# Crystals of space group R3m that contain arsenic: looking for a chosen density

The aim is a crystal with a density of 3.92 g/cm³, within 0.07 g/cm³, chosen from 14 crystals of space group R3m that contain arsenic. Candidates are calculated one by one with SevenNet-0 in SevenNet.

Each candidate comes with a known mean atomic mass, given in this table.

| candidate | mean atomic mass (u) |
|---|---|
| AlGa3AsP3 | 50 |
| Al2In2BiAs3 | 90 |
| Al2AsP | 40 |
| In2AsN | 80 |
| In4Sb2AsP | 101 |
| AlInSbAs | 85 |
| Al2SbAs | 63 |
| GaInAs2 | 84 |
| MnInAsSe | 81 |
| GaInSbAs | 95 |
| GaInAsN | 68 |
| AlGa4SbAs4 | 73 |
| Al3Ga2BiAs4 | 73 |
| In5As2P3 | 82 |

Within crystals of space group R3m that contain arsenic, earlier results point to a trend: the mean atomic mass and the density mostly increase together. I choose the next candidate with this in mind.

Starting with Al2AsP, I get 3.00 g/cm³. Too low, then. I move to Al2SbAs, whose mean atomic mass is higher at 63 u, and get 3.91 g/cm³. The result lies within the tolerance of the target, which makes this the crystal I wanted.